Finding the biaxial strain in the (001) plane that gives Al8CuAg3 (C222) its wanted in-plane stress

Calculations with r2SCAN in VASP 6.6.1 tell us at which biaxial strain in the (001) plane the in-plane stress of Al8CuAg3 (C222) equals -1.479 GPa within 0.300 GPa. The available runs use -1.6, -0.8, +0.8 and +1.6 %, and nothing lies in between.

At +0.8 %, the first calculation yields 1.114 GPa. The current result is too high. Since more stretching needs more tensile stress, the next run moves to -0.8 %, which gives -1.466 GPa. The result falls within the tolerance, which completes the search.